The aim is to find the strain along [100] under uniaxial stress at which the volume per atom of Mn2Ni5Pt (P4/mmm) reaches 11.381 Å³, within 0.004 Å³. Calculations with PBEsol in VASP are used. Results can be obtained for -3, -2, -1 and 0 %, but not for intermediate or other settings.

A first run at 0 % gives 11.464 Å³.

The result so far is too high. The search continues on the side indicated by the fact that stretching a crystal usually gives it more volume, with -1 % giving 11.434 Å³.

The last two runs, joined by a straight line, point to about -2.8 %. The nearest setting, -3 %, gives 11.383 Å³.

With the target of 11.381 Å³ met within tolerance, no further run is needed. The search took three runs.